## Screening of point defects in crystals that contain silicon for a chosen maximum gap near the Fermi level

Which of 16 point defects in crystals that contain silicon comes to a maximum gap near the Fermi level of 3.21 eV, within 0.20 eV? Calculations with r2SCAN in the unnamed plane-wave code, made one candidate at a time, answer this. I list below the distance to the site's neighbours of the candidates, as known from earlier calculations.

| candidate | crystal structure | defect | mean distance to neighbours (Å) |
|---|---|---|---|
| SiGe3O8 | C2/m | Ga-doped, cell of 48 atoms | 1.938 |
| ZnCu2SiS4 | Pmn2_1 | In-doped, cell of 32 atoms | 2.642 |
| Si4GeC5 | R3m | Sb-doped, cell of 40 atoms | 2.070 |
| ZnCdSi2As4 | I-4 | Tl-doped, cell of 40 atoms | 2.716 |
| Si3Ge | P3m1 | Mg-doped, cell of 36 atoms | 2.577 |
| MgSiO3 | Pnma | S-doped, cell of 40 atoms | 2.191 |
| MnSiN2 | Pna2_1 | Sb-doped, cell of 32 atoms | 2.073 |
| ZrSiO4 | I4_1/amd | Bi-doped, cell of 48 atoms | 2.031 |
| Mg2SiO4 | P-3m1 | 12.5% Na | 2.228 |
| CdCu2SiS4 | Pmn2_1 | Ge-doped, cell of 32 atoms | 2.241 |
| SiO2 | rutile | 12.5% Se | 1.962 |
| ZnCu2SiTe4 | I-42m | S-doped, cell of 32 atoms | 2.327 |
| TiSiC2 | Cm | 10% Sb | 2.105 |
| Ti2Pt2SiGe | P-4m2 | Cu-doped, cell of 48 atoms | 2.503 |
| BeSiN2 | Pna2_1 | In-doped, cell of 32 atoms | 2.058 |
| Si10GeC | Cm | P-doped, cell of 36 atoms | 2.363 |

For point defects in crystals that contain silicon, earlier results indicate that the maximum gap near the Fermi level is mostly smaller where the distance to the site's neighbours is larger. I chose the candidates accordingly.

I began with P-doped Si10GeC, which gave 0.28 eV.

To bring the value up, I chose SiO2 with 12.5% Se, whose distance to the site's neighbours is smaller at 1.962 Å. Its result was 3.35 eV.

That places the crystal within the tolerance, and the search among the candidates ended there.